There are 10 candidates, all of them crystals that contain indium. We want one with a band gap of 2.0 eV, accurate to 0.1 eV. The calculations use PBE0, run in VASP 6.6.1. The crystal structures were relaxed beforehand with PBE. Each candidate's mean atomic mass is given below. These values are known before the search begins.

| candidate | mean atomic mass (u) |
|---|---|
| InAlN2 (R3m) | 42.5 |
| InP (wurtzite) | 72.9 |
| YScInN3 (P3m1) | 48.5 |
| ScInN2 (R-3m) | 46.9 |
| AlInSbP (Cm) | 73.6 |
| InAgSeS (I2_12_12_1) | 83.4 |
| YScInN3 (Imm2) | 48.5 |
| In5AsP4 (Imm2) | 77.3 |
| TaInO4 (Cmcm) | 60.0 |
| In3AsP2 (I-4m2) | 80.2 |

Earlier results give us a guide for crystals that contain indium. In them, the mean atomic mass and the band gap mostly move in opposite directions. So a higher mean atomic mass points to a smaller band gap.

We start with In5AsP4. The calculation gives 1.5 eV.

The last result lies below the target. We pick InP, since its mean atomic mass of 72.9 u is lower. Its result is 1.9 eV.

The crystal InP satisfies the target of 2.0 eV with 1.9 eV. The search used two runs.